Crystals with the Heusler structure: looking for a chosen density of states near the Fermi level

The question now is which of 9 crystals with the Heusler structure has a density of states near the Fermi level of 0.40 states/eV per atom, to within 0.01 states/eV per atom. I calculate the density of states near the Fermi level with PW91 in SIESTA 5.4.2, one candidate at a time. The table below lists the volume per atom of every candidate, taken from earlier calculations.

| candidate | volume per atom (Å³) |
|---|---|
| Lu2MgAl | 23.156 |
| MgSc2Al | 20.936 |
| LiPd2Sn | 16.242 |
| LiAg2Ge | 16.805 |
| LiZnPd2 | 13.787 |
| MgAlIr2 | 14.312 |
| LiMg2Ge | 19.410 |
| LiPd2Sb | 16.463 |
| LiZrPt2 | 16.599 |

Earlier results for crystals with the Heusler structure show that those with a larger volume per atom mostly have a higher density of states near the Fermi level. I use this to guide my choice.

For MgSc2Al, the first candidate, I find 0.68 states/eV per atom.

That is too high, so I turn to a crystal with a smaller volume per atom: LiPd2Sn, at 16.242 Å³. It gives 0.40 states/eV per atom.

This is close enough to the target of 0.40 states/eV per atom, so I stop here with this crystal after two runs.